This search covers 11 crystals of space group Fm-3m that contain fluorine. The aim is a volume per atom of 21.8 Å³, with a tolerance of 0.2 Å³, and the volume per atom is computed with PBEsol in the unnamed code for one candidate at a time.

To guide the choice, the table gives the mean atomic mass of every candidate, which we already have.

```
candidate,mean atomic mass (u)
Cs2BrCl6F,57.7
CsRb2MoF6,51.4
CaZrF6,30.7
Na2GaTlF6,43.4
Rb2KGaF6,39.4
Rb2LiAsF6,36.7
HfMnF6,43.4
K2NaInF6,33.0
Rb2GeF6,39.7
ZrVF6,32.0
RbTlF3,69.4
```

Among crystals of space group Fm-3m that contain fluorine, a higher mean atomic mass has mostly gone together with a larger volume per atom in earlier results. That trend helps decide which candidate to try next.

Our first calculation was for HfMnF6. Its volume per atom is 17.5 Å³.

Too low. We therefore moved to a higher mean atomic mass and took Cs2BrCl6F, with 57.7 u. It yields 26.0 Å³.

From a linear estimate through the last two points, the target corresponds to a mean atomic mass near 50.6 u. The closest candidate left is CsRb2MoF6, at 51.4 u, which yields 21.7 Å³.

With this value inside the tolerance, the search is complete and this crystal is the answer.